### A screen of crystals that contain titanium by maximum zone-centre phonon frequency without LO shift

Using r2SCAN in the unnamed code, we calculate the maximum zone-centre phonon frequency without LO shift of 11 crystals that contain titanium one by one until one reaches 609.2 cm⁻¹, within 20.0 cm⁻¹. Earlier calculations give the volume per atom for every candidate, as listed below.

```json
[
  {"candidate": "TiO2 (P4_2/nmc)", "volume per atom (Å³)": 9.8},
  {"candidate": "Ti2TaW (Heusler)", "volume per atom (Å³)": 16.6},
  {"candidate": "BaTiF6 (R-3m)", "volume per atom (Å³)": 14.3},
  {"candidate": "Ti2Mo2CN (I-4m2)", "volume per atom (Å³)": 12.6},
  {"candidate": "Hf2TiC3 (I4/mmm)", "volume per atom (Å³)": 11.8},
  {"candidate": "HfTiSi2S8 (I-4m2)", "volume per atom (Å³)": 20.1},
  {"candidate": "Ti2TaAl5 (P4/mmm)", "volume per atom (Å³)": 15.9},
  {"candidate": "TiAl2Ru (F-43m)", "volume per atom (Å³)": 14.3},
  {"candidate": "HfTiNi2Sn2 (Pmn2_1)", "volume per atom (Å³)": 18.0},
  {"candidate": "LuTiSi (P4/nmm)", "volume per atom (Å³)": 19.4},
  {"candidate": "TiSi2 (Immm)", "volume per atom (Å³)": 13.9}
]
```

For crystals that contain titanium, previous results suggest a simple guide: where the volume per atom is larger, the maximum zone-centre phonon frequency without LO shift is mostly lower. The candidates are picked with this in mind.

The first calculation, for TiO2, gives a maximum zone-centre phonon frequency without LO shift of 671.3 cm⁻¹. The value is too high. A larger volume per atom should help, so Hf2TiC3 (11.8 Å³) is next. Its result is 708.2 cm⁻¹. The result for Hf2TiC3 moved away from the target, against the rule of thumb, so the volume per atom is not all that counts. The search continues. Since the result lies above the target, we turn to a crystal with a larger volume per atom. This is Ti2Mo2CN, at 12.6 Å³, and it gives 738.7 cm⁻¹. The rule of thumb fails for Ti2Mo2CN, whose result lies further from the target. Something besides the volume per atom plays a part, and the search continues. Since the result lies above the target, we turn to a crystal with a larger volume per atom. This is BaTiF6, at 14.3 Å³, and it gives 617.8 cm⁻¹. BaTiF6 meets the target with 617.8 cm⁻¹, after four runs.